We look for the biaxial strain in the (001) plane at which FeNi (P4/mmm) has a volume per atom of 10.6 Å³. A deviation of up to 0.1 Å³ is accepted. Each run is a PBEsol calculation with VASP 6.6.1. Runs are only possible at -1, 0, +1 and +2 %.

The first run, at +2 %, gives 11.0 Å³.

The search stands at a value that is too high. It is known that stretching a crystal usually gives it more volume. Following that, the next setting is +1 %. It gives 10.9 Å³.

The last change helped but did not reach the target. We go further, to −1 %, and get 10.6 Å³.

The result falls within the tolerance. The search is done, with three runs in total.